This entry records a search among 10 crystals that contain tellurium for one with an effective hole mass of 1.10 mₑ, to within 0.03 mₑ. Candidates are calculated one after another using r2SCAN+D3(BJ) in VASP 6.6.1.

The band gap of each candidate is known from earlier calculations and is listed below.

```
candidate	band gap (eV)
Bi2As4Te8Se (Cm)	0.500
Bi4Sb2Te3Se4S2 (P-1)	0.916
In2TeSe (C2/m)	0.887
W3TeSe2S3 (Cm)	0.892
Bi6Te3Se2S4 (Cm)	1.339
W2Mo2Te3Se4S (Pm)	0.807
ZnSnTeSe (P-6m2)	0.524
MoTeSe (C2/m)	0.909
ZrHf2Te2S4 (C2/m)	0.609
Bi5SbTe8S (Cm)	0.766
```

For crystals that contain tellurium, previous results indicate that the effective hole mass is mostly larger when the band gap is larger. This is used to order the candidates. The search began with ZnSnTeSe. Its effective hole mass came out as 0.70 mₑ. The result falls short of the target. The next candidate is therefore W2Mo2Te3Se4S, whose band gap is larger at 0.807 eV. Its result was 1.09 mₑ. This identifies the crystal in question, and no further candidates were examined.